The candidates are 10 crystals of three elements. The goal is a transverse speed of sound of 3.20 km/s, within 0.06 km/s. Each candidate is calculated separately with PET-MAD-S 1.6 in UPET. For all candidates, the mean atomic mass is known in advance. It is listed in the following table.

```
candidate	mean atomic mass (u)
MgSiAs2 (R-3m)	51
GaIn3N4 (Pm)	59
AgBO2 (I-42d)	38
YScN2 (P4/mmm)	40
LiHfGe (I4/mmm)	86
Li6Mg5Al (P3m1)	16
TaVRe2 (P2/m)	151
Cu3AuSn4 (C2)	108
MoSn3S8 (R-3m)	59
SrZnF4 (Cmc2_1)	38
```

Among crystals of three elements, a higher mean atomic mass mostly goes with a lower transverse speed of sound. The search uses this to choose the next candidate. The search starts with LiHfGe. The result is 2.70 km/s. The target is higher than this result. The next choice is MoSn3S8, whose mean atomic mass is lower, at 59 u. It gives 2.45 km/s. The rule of thumb fails for MoSn3S8, whose result moved away from the target. This shows that the mean atomic mass does not explain everything. The search proceeds. Since the value is too low, the next crystal needs a lower mean atomic mass. AgBO2 has a mean atomic mass of 38 u. Its calculated value is 3.55 km/s. A linear estimate from the last two results points to a mean atomic mass of about 45 u. The closest remaining candidate is YScN2, with 40 u. Its result is 5.15 km/s. The result for YScN2 moved away from the target, against the rule of thumb. So the mean atomic mass is not all that counts. The search continues. Since the value is too high, the next crystal needs a higher mean atomic mass. MgSiAs2 has a mean atomic mass of 51 u. Its calculated value is 3.24 km/s. Its result matches the target of 3.20 km/s within the tolerance. This crystal is the one sought.